**Which of the crystals of space group P3m1 has the wanted elastic constant C12**

We want to find, among 13 crystals of space group P3m1, a crystal whose elastic constant C12 is 198 GPa, allowing 6 GPa. The elastic constant C12 is calculated for one candidate after another with PET-OMat-S in UPET.

Earlier calculations give the mean nearest-neighbour distance of each candidate, as listed below.

| candidate | mean nearest-neighbour distance (Å) |
|---|---|
| Mg2SeS | 2.500 |
| ZrTaNbN3 | 2.217 |
| ZnCdHgSe3 | 2.593 |
| Al6SbAs5 | 2.495 |
| AlMoN2 | 1.916 |
| Cd3HgTe2S2 | 2.658 |
| InAg2Au | 2.897 |
| Mg5HgTe4Se2 | 2.716 |
| Si3Ge2PbC2 | 2.175 |
| TiMoN | 2.087 |
| Zn8Se3S5 | 2.380 |
| Al2BAs2P | 2.253 |
| Ta2NbMoP4 | 2.517 |

In earlier results for crystals of space group P3m1, the mean nearest-neighbour distance and the elastic constant C12 mostly move in opposite directions: a larger mean nearest-neighbour distance tends to come with a lower elastic constant C12. This informs which candidate we take.

1. The first candidate is Mg2SeS, and its elastic constant C12 comes out as 43 GPa.
2. Too low. The next candidate, TiMoN, has a smaller mean nearest-neighbour distance of 2.087 Å and gives 107 GPa.
3. The value falls short, so we go to AlMoN2, whose mean nearest-neighbour distance of 1.916 Å is smaller. We obtain 194 GPa.

This is the crystal we were looking for, and the search ends here.